## Search over shear strain between [11-20] and [1-100] for a target band gap of NiCO3 (R-3c)

The task is to find the shear strain between [11-20] and [1-100] at which NiCO3 (R-3c) has a band gap of 1.387 eV, within 0.006 eV. The calculations use PBEsol in GPAW 26.7.0. Results can be obtained at 0, +1.5, +3 and +4.5 % only.

The first run is at 0 % and gives 1.469 eV.

At the extreme setting of the first run, the value is too high. This leaves settings on one side only. The search moves to +3 %. It gives 1.391 eV. This meets the target of 1.387 eV. The search took two runs.